**Setting the band gap of GaCuO2 (P6_3/mmc) by adjustment of strain along [0001] under uniaxial stress**

Calculations with PBEsol+D3(BJ) in GPAW 26.7.0 are used to find the strain along [0001] under uniaxial stress that brings the band gap of GaCuO2 (P6_3/mmc) to 0.88 eV within 0.01 eV. Prior to these calculations, all structures were relaxed with PBEsol. Calculations are available only at the following settings: -1, 0, +1 and +2 %.

An initial run is made at -1 % and gives 0.99 eV.

With the first run at the limit of the range giving too high a value, the remaining settings all lie on one side of it. Of these, +1 % is taken next. The result is 0.88 eV. This is within the tolerance of the target, and the search ends.